Finding the biaxial strain in the (001) plane at which TaNb3As2P2 (Cm) reached the volume per atom we wanted

We used MACE with MACE-MPA-0 to work out which biaxial strain in the (001) plane gave TaNb3As2P2 (Cm) a volume per atom of 16.467 Å³, allowing 0.020 Å³ either way. Only the settings -1, -0.5, 0, +0.5 and +1 % are admissible for the calculations.

We started at +1 % and got 16.672 Å³.

At this point the value was too high. We knew that stretching a crystal usually gives it more volume, so we moved to 0 %, which gave 16.463 Å³.

This was close enough to 16.467 Å³, so no further runs were needed.